Looking for the right ionisation energy among films that contain oxygen

Goal: find, among 15 films that contain oxygen, a crystal with an ionisation energy of 8.51 eV, within 0.08 eV. We run PBE0@PBE in GPAW on one candidate at a time. Before any of this, the crystal structures were relaxed using PBE.

For each candidate, the band gap is already known from earlier calculations, as shown in the table.

| candidate | crystal structure | film | band gap (eV) |
|---|---|---|---|
| Ga2O3(0001) | R-3c | 9.1 Å | 5.01 |
| GaInO3(0001) | R-3 | 19.1 Å | 3.73 |
| SiCO4(010) | Cc | 11.7 Å | 6.02 |
| BAsO4(100) | I-4 | 4.6 Å | 5.41 |
| BeO(100) | P4_2/mnm | 4.6 Å | 7.68 |
| YAlO3(11-20) | R-3c | 10.6 Å | 6.38 |
| In2O3(0001) | R-3c | 7.4 Å | 3.56 |
| HfSiO4(110) | F-43m | 11.7 Å | 3.34 |
| Ge3SeO5(001) | – | 11 Å, Se at the surface | 3.12 |
| Zn2CdO3(010) | Imm2 | 20.4 Å | 2.29 |
| LaNO4(110) | I4_1/amd | 5.0 Å | 5.65 |
| Li2NbBiO6(11-20) | R-3 | 5.3 Å | 3.20 |
| TaAlO4(010) | Pbcn | 5.7 Å | 6.96 |
| KIO4(001) | I4_1/a | 13.0 Å | 5.30 |
| ZrSiO4(110) | I4_1/amd | 4.7 Å | 6.61 |

Looking at earlier results for films that contain oxygen, we see that a larger band gap usually comes with a higher ionisation energy. That tells us where to look.

First up is In2O3(0001): 8.18 eV. Since the result is below the target, we pick GaInO3(0001) with its larger band gap of 3.73 eV. That gives 7.84 eV. So GaInO3(0001) took us further from the target, even though band gap said otherwise. Band gap is only a rough guide, and the search continues. Since the result is below the target, we pick Ga2O3(0001) with its larger band gap of 5.01 eV. That gives 8.56 eV. This crystal fits, and the search ends after three runs.